We look for the biaxial strain in the (100) plane that brings the band gap of BaCl2 (Pnma) to 5.167 eV, allowing a deviation of 0.009 eV. Each run uses PBEsol in CP2K 2026.2. Calculations can only be carried out at the following settings: -2.25, -1.5, -0.75 and 0 %.

At 0 %, the first calculation gives 5.223 eV. Next comes −0.75 %, which gives 5.165 eV. It is chosen because the first run, made at the extreme setting, gave a value that was too high, so only settings on the opposite side are left to try. This meets the target: at −0.75 % we obtain 5.165 eV, after two runs in total. For exactly 5.167 eV, interpolation between the runs gives a setting of about −0.724 %.